Which pressure brings the change in volume per atom of HgTe (zinc blende) to −4.4 %, within 0.3 %, can be answered with PBE+D3 calculations in CP2K, and that is what was done here. Runs are only possible at 1, 2, 3 and 4 GPa, so the answer has to come from one of those settings.

At 1 GPa, the first result is −2.4 %.

The first run used the setting at the very end of the range, and its result was too high, so the search continued with the settings on the only side left, beginning with 2 GPa. It gave −4.5 %.

That is within the tolerance of the target, so the search stops here.